At which thickness of a film with (100) faces does the electron affinity of LiCuO2 (C2/m) come to 5.80 eV, within a tolerance of 0.01 eV? This is established through calculations with PBEsol using VASP. Only the settings 5, 7.5, 10 and 12.5 Å are accessible to calculation.

The search begins at 7.5 Å, where the result is 5.75 eV.

This value is too low, and a single run does not indicate in which direction to proceed. A second run is therefore made at 12.5 Å, giving 5.83 eV.

Since the runs at 7.5 Å and 12.5 Å enclose the target, a setting between them, 10 Å, is chosen next. It yields 5.80 eV.

The result is therefore close enough to the target of 5.80 eV, and the search ends after three runs.